**Target surface energy for WSiGe (P3_212): search over thickness of a film with (0001) faces**

This search targets a surface energy of 1.761 J/m², within 0.010 J/m², for WSiGe (P3_212), varying the thickness of a film with (0001) faces. All runs use PBEsol in GPAW. Calculations are available only at the following settings: 4.5, 6.7, 8.9 and 11.1 Å.

Starting at 4.5 Å, the calculation returns 1.984 J/m².

The first run used the extreme setting at one end of the available range, and its value was already too high. Only settings on one side of it could therefore bring the value down, and the next run used 8.9 Å, which gave 1.798 J/m².

Not far enough yet, though in the right direction. At 11.1 Å, further along, the result is 1.756 J/m².

The deviation from the target is within the tolerance. The search therefore ends.